The aim is to find the biaxial strain in the (0001) plane at which the in-plane stress of Ti2Ta2VC5 (R-3m) reaches 6.42 GPa, within 0.90 GPa. Calculations with PBEsol in the unnamed code answer this. Only the settings -1.5, -0.75, +0.75 and +1.5 % are accessible in the calculations.

Starting at +0.75 %, the calculation returns 4.58 GPa.

The value obtained so far was too low. It is known that more stretching needs more tensile stress. The next run therefore used +1.5 %, on the side this points to. It gave 8.92 GPa. The target of 6.42 GPa lies between the results for +0.75 % and +1.5 %. These two settings are neighbours among those available. Neither result lies within the tolerance. The closer of the two is +0.75 %, with 4.58 GPa. A straight line between the two results reaches the target at about +1.07 %.